For Pb2SeS (Cm), the share of S replaced by Te giving a lattice parameter c of 10.80 Å within 0.03 Å is located by calculations with PBE in CP2K 2026.2. Runs can be performed at 0, 33.3, 66.7 and 100 %, and at no other setting.

A first calculation at 0 % gives 10.68 Å.

The first run used the extreme setting at one end of the available range, and its value was already too low. Only settings on one side of it could therefore raise the value, and the next run used 33.3 %, which gave 10.81 Å. This meets the target within the tolerance. In total, two runs were needed.